**A worked example: the distance to the site's neighbours of Sn (I4_1/amd) as a function of the share of Sn replaced by Al**

In this example, the question is at which share of Sn replaced by Al the distance to the site's neighbours of Sn (I4_1/amd) reaches 2.9676 Å, within 0.0006 Å. To answer it, we run calculations with PBE in VASP. You cannot pick any value you like here. Runs are possible at 0, 3.12, 6.25 and 12.5 %, and at no other settings.

At 0 %, the first run comes out at 3.1249 Å. Because we started at an extreme setting and the result was too high, there is only one direction left to go. Next comes 3.12 %, which gives 2.9712 Å. The direction was right, yet the step was too small. Going on to 6.25 % gives 2.9674 Å. We are now within the tolerance, which ends the search after three runs. For a finer answer, interpolation between the runs puts exactly 2.9676 Å at roughly 6.09 %.